Here we search 11 crystals of space group Cm for a formation energy of −1.696 eV/atom, allowing 0.080 eV/atom either way. Every calculation is a PBE run in Quantum ESPRESSO 7.5, made for one candidate before moving on.

The mean atomic mass of each candidate is already known and is given in the table below.

<table>
<tr><th>candidate</th><th>mean atomic mass (u)</th></tr>
<tr><td>ScAlGa2N4</td><td>33.4</td></tr>
<tr><td>Hg4B3SbO10</td><td>62.0</td></tr>
<tr><td>Sb4As2PNF2</td><td>72.0</td></tr>
<tr><td>ScAlO3</td><td>24.0</td></tr>
<tr><td>Si3Ge2SnC2</td><td>46.5</td></tr>
<tr><td>Rb6AlGaO6</td><td>50.4</td></tr>
<tr><td>Al6SbN5</td><td>29.5</td></tr>
<tr><td>FeCoPd2</td><td>81.9</td></tr>
<tr><td>Al6AsN5</td><td>25.6</td></tr>
<tr><td>Si3Ge4SnPbC</td><td>71.3</td></tr>
<tr><td>Al8GaInSb10</td><td>80.9</td></tr>
</table>

For crystals of space group Cm, earlier results indicate that the formation energy is mostly higher where the mean atomic mass is higher. We let this steer the search.

1. Take Hg4B3SbO10 first. Its calculated formation energy is −1.239 eV/atom.
2. That is too high, so we turn to a crystal with a lower mean atomic mass: Rb6AlGaO6, whose mean atomic mass is 50.4 u. It gives −1.710 eV/atom.

That matches the target of −1.696 eV/atom, so this crystal is the one sought.